### Screening crystals with the zinc-blende structure for minimum direct gap

Among 9 crystals with the zinc-blende structure, one with a minimum direct gap of 2.3 eV within 0.2 eV is sought. Candidates are calculated one after another using G0W0@LDA in ABINIT. The geometries used here come from an earlier relaxation with PBE.

For each candidate, the mean atomic mass is available in advance:

| candidate | mean atomic mass (u) |
|---|---|
| MgTe | 76.0 |
| AlAs | 51.0 |
| AlN | 20.5 |
| SiGe | 50.4 |
| SiC | 20.0 |
| MgS | 28.2 |
| BeS | 20.5 |
| ZnO | 40.7 |
| BN | 12.4 |

Earlier results for crystals with the zinc-blende structure show that those with a higher mean atomic mass mostly have a smaller minimum direct gap. This trend guides the choice of candidates.

Calculated first, BeS has a minimum direct gap of 7.2 eV. As the result exceeds the target, the next candidate has a higher mean atomic mass. This is AlAs, at 51.0 u, which gives 2.3 eV. The result matches the target of 2.3 eV within the tolerance, so this is the crystal that was looked for.